Which of these 15 films with (110) faces has an ionisation energy of 7.21 eV, within 0.10 eV? We calculate the ionisation energy one candidate at a time with r2SCAN in the unnamed code.

Here is the band gap of each candidate, as found in earlier calculations.

| candidate | crystal structure | film | band gap (eV) |
|---|---|---|---|
| AlN(110) | zinc blende | 9.3 Å | 3.15 |
| InP(110) | zinc blende | 16.9 Å | 1.34 |
| InAgS2(110) | Pna2_1 | 10.6 Å | 1.12 |
| NbN(110) | I4_1md | 9.3 Å | 0.46 |
| KNaSe(110) | half-Heusler | 5.2 Å | 2.43 |
| Ga2GeTe(110) | I-42d | 4.2 Å | 1.39 |
| Bi2SeO6(110) | Ccce | 8.0 Å | 3.14 |
| CuI(110) | zinc blende | 6.3 Å | 1.24 |
| Mg2Ge(110) | antifluorite | 9.0 Å | 0.61 |
| GaBi(110) | zinc blende | 9.0 Å | 0.28 |
| CdSiBi2(110) | I-42d | 9.2 Å | 0.16 |
| BeSnP2(110) | – | 10 Å, P at the surface | 0.71 |
| LaNbO4(110) | C2/c | 4.9 Å | 4.83 |
| Ge(110) | diamond | 6.1 Å, H-capped | 1.51 |
| ScTaO4(110) | P2/c | 7.3 Å | 3.95 |

In earlier results for films with (110) faces, the ionisation energy was mostly higher where the band gap was larger. This tells us which candidate to try next.

We start with ScTaO4(110): 7.00 eV.

Too low. We move to a larger band gap and take LaNbO4(110), with 4.83 eV, which gives 7.17 eV.

This is the crystal we were after, found after two runs.